**Searching crystals that contain iron for a given net spin moment per atom**

Which of these 11 crystals that contain iron has a net spin moment per atom of 1.459 μB, within 0.050 μB? We find out by calculating net spin moment per atom for one candidate after another with RPBE in SIESTA 5.4.2. The structures themselves were relaxed beforehand with PBE. The table below collects the density of states near the Fermi level of the candidates, as found in earlier calculations.

| candidate | structure | DOS within 0.2 eV of the Fermi level (states/eV per atom) |
|---|---|---|
| FeCoNi | Imm2 | 1.1 |
| FeNi | P4mm | 0.7 |
| FeNi | P4/mmm | 1.2 |
| Ga2Fe3Co3Ir2 | P4mm | 0.4 |
| MnFeCo2Ni4 | Pmm2 | 0.8 |
| FeGe | P6/mmm | 0.8 |
| Sc2FeCoO6 | R3 | 0.4 |
| Fe3CoB4 | Pm | 0.7 |
| FeCo2Pd2 | I4/mmm | 0.8 |
| Fe4Ni3 | C2/m | 1.0 |
| FeCoP | Amm2 | 0.5 |

For crystals that contain iron, a higher density of states near the Fermi level has mostly gone with a larger net spin moment per atom in earlier results, so that's a useful guide here.

The first candidate is Fe4Ni3, which gives 1.776 μB.

Too high. Next is MnFeCo2Ni4, whose density of states near the Fermi level is lower at 0.8 states/eV per atom, and it gives 1.481 μB.

So the search stops here: this crystal is the one, found after two runs.